A search among crystals of space group I-42m for a prescribed maximum atomic spin moment

The task is to identify which of 13 crystals of space group I-42m has a maximum atomic spin moment of 2.83 μB, within 0.20 μB. The maximum atomic spin moment is calculated with PBE+U in VASP, one candidate at a time.

The table below lists the volume per atom of the candidates, taken from earlier calculations.

| candidate | volume per atom (Å³) |
|---|---|
| GdAl2Rh4Ge4 | 17.85 |
| BaMn2Al2O6 | 17.23 |
| HfV2SnO8 | 10.65 |
| Eu2Mg17Ru4 | 22.08 |
| GdRe4Si6 | 17.44 |
| SrCo2B2O6 | 13.15 |
| Gd2Cd8Ag3 | 23.33 |
| Eu2Mn9Ru5 | 16.15 |
| NaFe3F10 | 10.68 |
| NaMn2InTe4 | 36.41 |
| YCo2F8 | 12.21 |
| GdIn2Ir4Si4 | 18.25 |
| LuNi2F8 | 11.71 |

The choice of candidates is guided by earlier results for crystals of space group I-42m, in which a larger volume per atom mostly accompanies a larger maximum atomic spin moment. The search begins with GdAl2Rh4Ge4, which gives 6.90 μB. This is too high, so a crystal with a smaller volume per atom is taken next. The choice is HfV2SnO8, with a volume per atom of 10.65 Å³, and it gives 1.08 μB. A linear estimate from the last two results places the target near a volume per atom of 12.81 Å³. The nearest remaining candidate is SrCo2B2O6, with 13.15 Å³, which yields 2.70 μB. This crystal therefore meets the target of 2.83 μB, and the search concludes after three runs.